A target band gap among crystals that contain niobium

We search 11 crystals that contain niobium for a band gap of 4.8 eV within 0.2 eV, calculating each candidate separately with HSE06 in VASP. Before these calculations, we relax all crystal structures with PBEsol. The mean atomic mass is available in advance for every candidate and appears in the table below.

| candidate | structure | mean atomic mass (u) |
|---|---|---|
| TaNbO5 | Pmm2 | 50.6 |
| NbBiO4 | Pnna | 61.0 |
| NbInO4 | P2/c | 45.3 |
| NaLiTaNbS6 | R3 | 49.6 |
| NbAs2 | C2/m | 80.9 |
| NbTe4 | P4/mcc | 120.7 |
| Sc2TaNbO8 | Immm | 41.0 |
| Ba2NbRuO6 | P4/mmm | 56.5 |
| YScNb2O8 | P2 | 37.3 |
| TaNbAl2O8 | Cm | 38.0 |
| NbBiO4 | Cmmm | 61.0 |

Earlier results for crystals that contain niobium show that those with a higher mean atomic mass mostly have a smaller band gap. This guides the choice among the candidates.

1. First, we calculate Sc2TaNbO8 and obtain 3.8 eV.
2. Since the value is too low, we move to a lower mean atomic mass and calculate YScNb2O8 (37.3 u), which yields 4.9 eV.

The result falls within the tolerance of the target, so this crystal is the one sought, found after two runs.